Screening crystals that contain tungsten for a target mean nearest-neighbour distance

Target: a mean nearest-neighbour distance of 1.931 Å, within 0.030 Å, among 13 crystals that contain tungsten. Candidates are calculated one at a time with PET-OMat-S in UPET 0.3.1. Candidates, with mean atomic mass as already known:

| candidate | structure | mean atomic mass (u) |
|---|---|---|
| Ta2W2Mo | I4mm | 165.11 |
| Fe2WB4 | Immm | 48.40 |
| Ni3PtW | Cm | 111.00 |
| Nb3Co7W3 | R3m | 95.60 |
| Hf2W2N5 | C2/m | 88.30 |
| NbWSi2 | R-3m | 83.23 |
| VWO5 | Pmma | 44.97 |
| VWO5 | I4mm | 44.97 |
| WSnO4 | I4_1md | 61.09 |
| K2WO4 | spinel | 46.58 |
| TiWO5 | Pm | 44.53 |
| TiTa2W2C5 | Imm2 | 83.75 |
| NbWCN | P3m1 | 75.69 |

Guide for the choice: in earlier results on crystals that contain tungsten, those with a higher mean atomic mass mostly had a larger mean nearest-neighbour distance. The first candidate is Hf2W2N5, with a mean nearest-neighbour distance of 2.113 Å. Too high. Next is WSnO4, with the lower mean atomic mass of 61.09 u, giving 2.070 Å. A candidate with a lower mean atomic mass should bring the value down. The next one is VWO5 (Pmma), whose mean atomic mass is 44.97 u, and it gives 1.914 Å. This crystal satisfies the search for 1.931 Å. Total: three runs.